Among 11 crystals that contain manganese, the goal is a net spin moment per atom outside the frozen 4f shells of 0.348 μB, within 0.030 μB. Candidates are calculated individually with PBE+U using VASP. The volume per atom values below come from earlier calculations, one for each candidate.

```
candidate,volume per atom (Å³)
CaTmMn2O6 (Pmc2_1),11.1
LiTbMn6O8 (R3),12.3
Dy2Mn2O7 (Fd-3m),11.4
Sm2MnSbO7 (Imma),13.1
Tb2Mn2O7 (Fd-3m),11.6
TmMn4Cu3O12 (Im-3),10.1
SrHoMn4O7 (Cmc2_1),15.0
Nd2EuMn11B4 (P6/mmm),13.6
Ca3HoMn4O12 (Pm),11.0
BaPr2Mn3O9 (C2/m),12.3
Sr4NdMn5O15 (C2/m),11.6
```

Earlier results show that, for crystals that contain manganese, those with a larger volume per atom mostly have a smaller net spin moment per atom outside the frozen 4f shells. The choice of candidates follows this.

The first candidate is Sr4NdMn5O15, with a net spin moment per atom outside the frozen 4f shells of 0.640 μB. The value is above the target. A crystal with a larger volume per atom is needed, so I took Sm2MnSbO7 (volume per atom of 13.1 Å³), and it gives 0.364 μB. That is within tolerance, so this crystal is the answer to the search.